This experiment searches 11 crystals that contain sulfur for an effective hole mass of 0.498 mₑ, allowing 0.040 mₑ either way. Each candidate is calculated separately with r2SCAN+rVV10, using VASP 6.6.1. The structures used here had been relaxed beforehand with a different method, PBE. The minimum direct gap of each candidate is known from earlier calculations and is listed in the table below.

| candidate | structure | minimum direct gap (eV) |
|---|---|---|
| Cd2TeS | Cm | 0.807 |
| Mg3TeSeS | P3m1 | 1.926 |
| Ca3Se2S | P-6m2 | 3.391 |
| LuAlGa2S6 | R3 | 1.594 |
| SnPb4SeS4 | I4mm | 0.492 |
| Mg3CdTe3S | Pmm2 | 1.948 |
| NaMn2InS4 | I-42m | 2.423 |
| SrLuCuS3 | Cmcm | 1.742 |
| CdPb3Te3S | Pmm2 | 1.028 |
| LuAl2GaS6 | R3 | 2.272 |
| SrScCuS3 | Cmcm | 1.342 |

Earlier results for crystals that contain sulfur show that those with a larger minimum direct gap mostly have a larger effective hole mass. This guides the choice of the next candidate.

We start with Ca3Se2S. Its effective hole mass comes out as 0.622 mₑ. Because the last result exceeds the target, NaMn2InS4 is taken next for its smaller minimum direct gap of 2.423 eV. Its result is 2.023 mₑ. With NaMn2InS4 the value moved away from the target, contrary to the rule of thumb. The minimum direct gap evidently does not decide everything, and the search goes on. Since the value is too high, the next crystal should have a smaller minimum direct gap. The choice is Cd2TeS, at 0.807 eV, and it yields 0.267 mₑ. A linear estimate from the last two results places the target near a minimum direct gap of 1.020 eV. The closest remaining candidate is CdPb3Te3S, with 1.028 eV, which yields 0.529 mₑ. With this the search is complete. This crystal meets the target of 0.498 mₑ within the tolerance.